## A target minimum direct gap among crystals of space group P-3m1

There are 15 crystals of space group P-3m1 to choose from, and the target is a minimum direct gap of 1.52 eV, within 0.10 eV. Each candidate gets its own PBEsol calculation in the unnamed code.

For every candidate, the formation energy is known from previous calculations:

```
candidate,formation energy (eV/atom)
SrPbO2,-1.82
Hf2GeO6,-2.67
K3NaS2O8,-1.95
Sc5GaN6,-1.74
LaIn2N3,-0.32
Rb4VGaF12,-2.83
Ce2ZrO6,-3.47
Rb4TaGaF12,-3.00
Mg2SnS3,-1.10
MgHfAl2O6,-2.97
LaYAl2O6,-3.20
LaLuAl2O6,-3.18
ScGaCu2O4,-1.87
Rb4NbGaF12,-2.96
InAlN2,-0.48
```

Earlier results for crystals of space group P-3m1 show that those with a higher formation energy mostly have a smaller minimum direct gap, which helps guide the choice.

The search starts with LaLuAl2O6, which gives 3.65 eV.

Too high, then. Next is Sc5GaN6, whose formation energy of −1.74 eV/atom is higher, and it yields 1.16 eV.

Joining the last two results with a straight line points to a formation energy of roughly −1.95 eV/atom. That makes K3NaS2O8, with −1.95 eV/atom, the next choice. It returns 5.57 eV.

A straight line through the last two results puts the target at a formation energy of about −1.76 eV/atom. Of the candidates left, SrPbO2 comes nearest (−1.82 eV/atom), and it gives 0.89 eV.

Below the target, then. Next in line is ScGaCu2O4, chosen for its lower formation energy of −1.87 eV/atom, and it gives 1.54 eV.

This crystal fits, and the search ends here.